Which pressure brings the volume per atom of RuWO5 (I4mm) to 17.068 Å³? We accept results within 0.050 Å³. Each run is done with VASP at the PBE level. Runs can be done at 0, 1.5, 3 and 6 GPa and nowhere else. Any answer has to come from one of these settings.

We start at 0 GPa. The result is 17.337 Å³. The last result is too high. The relevant physics is that pressure lowers the volume per atom. 1.5 GPa lies on the side this suggests. Its result is 17.089 Å³. The result falls within the tolerance. The search is done, with two runs in total.